Here we search for the pressure that gives Mn2PCl (R-3m) a lattice parameter c of 17.753 Å, within 0.030 Å, using PBE in VASP. The choice is limited to 0, 1.5, 3, 4.5 and 6 GPa, the only settings at which runs can be made.

We start at 6 GPa and get 17.468 Å. The value is too low. Since pressure usually shortens the lattice parameters, the next setting to try is 4.5 GPa, which gives 17.601 Å. A linear estimate from the last two runs points to about 2.8 GPa, so we run at 3 GPa, the closest setting, and get 17.742 Å. That is close enough to the target of 17.753 Å, and we are done after three runs.